The aim is to find the biaxial strain in the (001) plane that brings the volume per atom of ReMo3Se4S4 (Pm) to 18.0 Å³ within 0.1 Å³, using PBE+D3(BJ) calculations performed in VASP 6.6.1. The available runs are restricted to the settings -2.4, -1.2, 0, +1.2 and +2.4 %.

The first run, at 0 %, gives 18.4 Å³. As the current value is too high and stretching a crystal usually gives it more volume, the search moves to -2.4 %. The result there is 17.7 Å³. Drawing a straight line through the two most recent results gives about -1.4 % for the target. The run at -1.2 %, the nearest available setting, gives 18.0 Å³. This lies within the tolerance, and the search is complete after three runs.